The aim is to find the biaxial strain in the (100) plane at which the band gap of BaCaTi2O6 (I-42m) comes to 1.970 eV, within 0.004 eV. Calculations with WC in SIESTA are used for this. Structural relaxation had been carried out earlier with PBEsol, not with the method of these calculations. The runs are restricted to the settings 0, +1.2, +2.4 and +3.6 %. Intermediate values cannot be computed.

The first run, at 0 %, gives 1.989 eV.

The first value, obtained at the extreme setting, exceeds the target. Only one side is left open, and the next run, with +1.2 %, gives 1.972 eV.

The result lies within the tolerance of the target value, so the search is complete after two runs.